We search 11 crystals of space group P3m1 for a maximum zone-centre phonon frequency without LO shift of 696.76 cm⁻¹, within 20.00 cm⁻¹, using PET-MAD-S 1.6 calculations in UPET 0.3.1, one candidate after another. The mean atomic mass of each candidate is already known and is listed below:

| candidate | mean atomic mass (u) |
|---|---|
| Sc2AlGa3N6 | 34 |
| HgSnPN | 91 |
| Ge2SnPb3 | 148 |
| ZnPbSe2 | 108 |
| Ga5GePb2 | 104 |
| Si5SnC6 | 28 |
| Na3Li3Sb2 | 42 |
| B3SbAsP | 43 |
| Zn2AsI | 83 |
| MgCuSe2 | 61 |
| Zn2TeS | 73 |

For crystals of space group P3m1, the mean atomic mass and the maximum zone-centre phonon frequency without LO shift mostly move in opposite directions in earlier results, with a higher mean atomic mass going with a lower maximum zone-centre phonon frequency without LO shift. The choice below follows this.

1. The search begins with Na3Li3Sb2, whose maximum zone-centre phonon frequency without LO shift is 313.72 cm⁻¹.
2. That is too low, so the next candidate should have a lower mean atomic mass: Si5SnC6, with 28 u. It gives 924.06 cm⁻¹.
3. A straight line through the last two results puts the target at a mean atomic mass of about 33 u. Among the candidates left, Sc2AlGa3N6 comes nearest (34 u), and it gives 741.53 cm⁻¹.

Here the search comes to an end without finding a suitable crystal. Based on the results and on the rule used to choose candidates, a mean atomic mass between 34 u and 42 u would be needed, but none of the untried candidates has one. For reference, the closest result was for Sc2AlGa3N6, at 741.53 cm⁻¹.